## Search over biaxial strain in the plane normal to [001] for a specified shortest interatomic distance of W (bcc)

Target for this series: a shortest interatomic distance of 2.732 Å for W (bcc), within 0.003 Å, by adjusting the biaxial strain in the plane normal to [001]. Calculations are done with r2SCAN in the unnamed plane-wave code. The accessible settings are limited to -1.75, -0.99, -0.43, 0, +0.25, +4.37 and +4.55 %, and the answer is therefore confined to these values.

A first calculation was made at +0.25 %. It gave 2.747 Å. The present result is too high, and because stretching a crystal usually moves its atoms apart, the appropriate side of the range is clear. The next run, at -0.43 %, returned 2.740 Å. A linear estimate from the last two results places the target near -1.21 %. The run at -0.99 %, the closest setting available, gave 2.733 Å. The target is thus met within the tolerance, and the search concludes.